To find the pressure that gives TaVO5 (Pm) a lattice parameter c of 6.3009 Å within 0.0090 Å, I ran PBEsol calculations in the unnamed plane-wave code. The setup allows runs at 0, 1.5, 3 and 4.5 GPa and at no other settings.

I started at 0 GPa, which gives 6.4235 Å. The value so far is too high. Since pressure usually shortens the lattice parameters, the next run was 3 GPa, which gave 6.2953 Å.

This lies within the tolerance of the target, which ends the search. Between the runs, interpolation gives 6.3009 Å at about 2.87 GPa.